Target: an in-plane stress of 0.676 GPa for BPO4 (I-4), within 0.100 GPa. Setting varied: biaxial strain in the (001) plane. Each run is calculated with PBEsol in VASP 6.6.1. The set of permitted settings is limited to -1.6, -0.8, +0.8 and +1.6 %.

Starting at −0.8 %, the run returns −0.665 GPa. It is known that more stretching needs more tensile stress. As the value so far is too low, +1.6 % is the appropriate next setting. It yields 1.304 GPa.

The linear estimate from the last two runs is about +0.83 %. The run at +0.8 %, the closest available setting, gives 0.659 GPa. This is within the tolerance of the target, and the search ends after three runs.